At which biaxial strain in the (0001) plane does the volume per atom of GaInP2 (P3m1) come to 24.7 Å³, within 0.1 Å³? Calculations with GFN1-xTB, performed in tblite, are used to answer this. Calculations are available only at the following settings: -3, -1.5, 0, +1.5 and +3 %.

The starting point is 0 %. The result there is 24.2 Å³.

The value so far is too low. Since stretching a crystal usually gives it more volume, the next run uses +1.5 %, which gives 24.7 Å³.

This is within the tolerance of the target, and the search ends.